## Search over uniaxial strain along z for a target volume per atom of Pd (fcc)

Goal: a volume per atom of 14.61 Å³ (tolerance 0.03 Å³) for Pd (fcc), by adjusting the uniaxial strain along z. Method: LDA in the unnamed plane-wave code. In this setup, runs are possible only at -2.5, 0, +1.5, +2, +2.5 and +3 %.

I started at -2.5 % and obtained 13.82 Å³.

So far the result is too low. It is known that stretching a crystal usually gives it more volume. On that basis I continued with +1.5 %, which gave 14.38 Å³.

The linear estimate from the two latest runs is +3.14 %. Taking the nearest setting, +3 %, I obtained 14.60 Å³.

The result lies within the tolerance of the target, so no further runs are needed.